## Finding the pressure that gives YNiSb (half-Heusler) a target density

The goal is the pressure that brings the density of YNiSb (half-Heusler) to 7.262 g/cm³, within 0.020 g/cm³. We calculate with PET-OMat-S in UPET 0.3.1. A run is possible at 0, 1.5, 3 and 4.5 GPa, and at no setting in between or beyond.

A first run at 4.5 GPa returns 7.304 g/cm³.

So far the result is too high. Because pressure raises the density, the next run uses 3 GPa and obtains 7.198 g/cm³. No setting meets the target. The results at 3 GPa and 4.5 GPa, two neighbouring settings, bracket 7.262 g/cm³, but neither lies within the tolerance. The closest is 4.5 GPa, with 7.304 g/cm³, and a straight line between the two results reaches the target at about 3.9 GPa.